The uniaxial stress of Fe4Co3Pt (Cmmm) as a function of strain along [010] under uniaxial stress

The aim is to find the strain along [010] under uniaxial stress that brings the uniaxial stress of Fe4Co3Pt (Cmmm) to 2.342 GPa, within 0.300 GPa. Each run is a PBEsol calculation in the unnamed plane-wave code. For reference, the available settings are -2, -1, +1 and +2 %, and no others.

The first run, at -2 %, gives -2.731 GPa.
The current value is too low. From physics, more stretching needs more tensile stress, so the search steps to -1 %. This gives -1.417 GPa.
From the last two runs, a linear estimate gives roughly +1.9 %. The next run is at +2 %, the nearest available setting, with a result of 2.309 GPa.
This meets the target: at +2 %, the value is 2.309 GPa, after three runs in all.